Finding the biaxial strain in the (001) plane that gives Ga2InSbAs2 (Imm2) the wanted mean nearest-neighbour distance

We look for the biaxial strain in the (001) plane that gives Ga2InSbAs2 (Imm2) a mean nearest-neighbour distance of 2.5364 Å, within 0.0020 Å, using r2SCAN calculations in the unnamed plane-wave code. Runs can only be set up at the following settings: -2, -1, 0, +1 and +2 %.

We start at 0 % and obtain 2.5222 Å. So far the result is too low, and it is known that stretching a crystal usually moves its atoms apart. The search therefore continues with +1 % and obtains 2.5299 Å. The last two runs, joined by a straight line, point to about +1.8 %. At +2 %, the nearest setting available, the result is 2.5375 Å. The target of 2.5364 Å is now met within the tolerance, and the search is complete.